Setting the mean nearest-neighbour distance of BC2N (P222_1) by varying the thickness of a film with (110) faces

At what thickness of a film with (110) faces does the mean nearest-neighbour distance of BC2N (P222_1) reach 1.486 Å, to within 0.005 Å? We answer this with MACE-MPA-0 calculations in MACE 0.3.16. Since calculations could be done at 5.1, 7.7, 10.2 and 12.8 Å only, the question must be answered among these values.

The search opens with a run at 10.2 Å, which gives 1.442 Å. We are below the target, but one result is not enough to fix the direction. A run at 7.7 Å gives 1.408 Å. The step was in the wrong direction. Turning back, we try 12.8 Å, which gives 1.487 Å. The result is therefore acceptable and no further runs are needed.